**Screening of crystals of three elements for a chosen density**

I searched 10 crystals of three elements for a density of 1.69 g/cm³ within 0.09 g/cm³. The density of each candidate was computed individually with rigid-ion Morse in LAMMPS 22 Jul 2025.

The candidates and their known mean atomic masses are as follows.

```
candidate	mean atomic mass (u)
MgGeO3 (Pnma)	29
SnSiO4 (Pnc2)	35
TiSiO4 (Ima2)	23
Sc2Si2O7 (C2/m)	23
SrZrO3 (Cmcm)	45
CaZrO3 (I4/mcm)	36
ZnCoO2 (Cm)	39
CaZn3O4 (P3m1)	38
ZrSiO4 (P2_12_12)	31
Zn2Sn3O8 (P6_3mc)	47
```

The choice was guided by earlier results for crystals of three elements, in which a higher mean atomic mass mostly came with a higher density.

I began with SnSiO4, which gave 5.54 g/cm³. With the result too high, a lower mean atomic mass was called for, and TiSiO4 (23 u) came next, giving 1.72 g/cm³. With this result inside the tolerance, this crystal is the one sought, found after two runs.